Setting biaxial strain in the (0001) plane so that LiPb2BiO6 (R3) has the wanted density

Search over biaxial strain in the (0001) plane for LiPb2BiO6 (R3): the density should come to 8.78 g/cm³ within 0.01 g/cm³. Calculations: PET-MAD-S 1.6, UPET. Runs are limited to -1.5, -1, -0.5 and 0 %.

Initial setting -0.5 % gives 8.69 g/cm³. So far the result is too low. Because stretching a crystal usually lowers its density, the search moves to -1 %. The result there is 8.74 g/cm³. On a straight line through the last two runs, the target falls at about -1.40 %. The run at -1.5 %, closest to that, gives 8.78 g/cm³. This meets the target within the tolerance, and no further runs are needed.